The question for CoSi (P2_13) is this: at which biaxial strain in the (001) plane does its density come to 7.015 g/cm³, within 0.020 g/cm³? Calculations with PET-OMat-S+D3(BJ) in UPET will tell us. The only settings at which we can run the calculation are -4.5, -3, -1.5 and 0 %.

Our first run is made at 0 % and returns 6.884 g/cm³. We know that stretching a crystal usually lowers its density. With the current value too low, this points us toward −3 %, and the run there gives 7.137 g/cm³. A linear estimate from the last two runs places the target near −1.6 %. The nearest setting we can use is −1.5 %, and there the calculation gives 7.013 g/cm³. With 7.013 g/cm³ at −1.5 %, the target of 7.015 g/cm³ is reached, and the search ends after three runs.